The question to be answered is which of 11 crystals that contain scandium has a Young's modulus of 243.2 GPa, within 10.0 GPa. The Young's modulus is calculated for one candidate at a time with PBEsol in GPAW 26.7.0. For each candidate, the mean nearest-neighbour distance has been calculated previously. These values are collected in the table.

```
candidate     structure  mean nearest-neighbour distance (Å)
ScCuSn     half-Heusler                                2.661
ScTaO4             Cmmm                                1.997
ScNiBi     half-Heusler                                2.667
ScNiP      half-Heusler                                2.432
MgSc4ZnO8         F-43m                                2.043
ScInN2            P-4m2                                2.107
Sc3InC            Pm-3m                                2.436
Sc3AlN4           Pm-3m                                2.194
ScTaO4           I4_1md                                1.982
Mg2ScCuS4         I-42m                                2.362
ScHfB4             Immm                                2.036
```

For crystals that contain scandium, earlier results indicate that the Young's modulus is mostly lower where the mean nearest-neighbour distance is larger. This trend is used in choosing the next candidate. A first calculation is made for Sc3InC, giving 208.7 GPa. This is too low, so a crystal with a smaller mean nearest-neighbour distance is taken next: Mg2ScCuS4, whose mean nearest-neighbour distance is 2.362 Å. It gives 44.5 GPa. The rule of thumb is not followed by Mg2ScCuS4, whose result lies further from the target. Factors other than the mean nearest-neighbour distance must therefore play a part, and the search is continued. A value below the target calls for a crystal with a smaller mean nearest-neighbour distance. The choice falls on ScTaO4 (I4_1md) (1.982 Å), which yields 243.1 GPa. This result is within the tolerance of the target, so the search among the crystals is complete.